The aim is the biaxial strain in the (001) plane giving TaW4 (C2/m) a density of 18.43 g/cm³, within 0.04 g/cm³, found by PET-OMat-S calculations in UPET. Results are available solely for -2.4, -1.2, 0, +1.2 and +2.4 %.

Run one, at +2.4 %, gives 17.96 g/cm³. The result is too low, and because stretching a crystal usually lowers its density, the correction points toward +1.2 %. The run there gives 18.21 g/cm³. A linear estimate places the target at about +0.1 %. The run at the nearest setting, 0 %, yields 18.44 g/cm³. This meets the target within the tolerance and concludes the search.